Determination of the strain along [100] under uniaxial stress required for a target minimum optical phonon frequency in Al3Cu (C2/m)

Calculations at the MACE-MPA-0 level with MACE were used to find the strain along [100] under uniaxial stress for which the minimum optical phonon frequency of Al3Cu (C2/m) equals 86 cm⁻¹ to within 1 cm⁻¹. The search is limited to the values -1.2, 0, +1.2 and +2.4 %, at which calculations can be performed.

At 0 %, a value of 78 cm⁻¹ was obtained.

As the result fell short of the target and one run does not indicate the direction, a second calculation was performed at +2.4 %, yielding 58 cm⁻¹.

Linear estimation from the last two runs gives approximately −1.0 %. The calculation was therefore performed at −1.2 %, the nearest setting available, and gave 86 cm⁻¹.

Agreement within the tolerance was thereby reached after three runs, and the search was ended.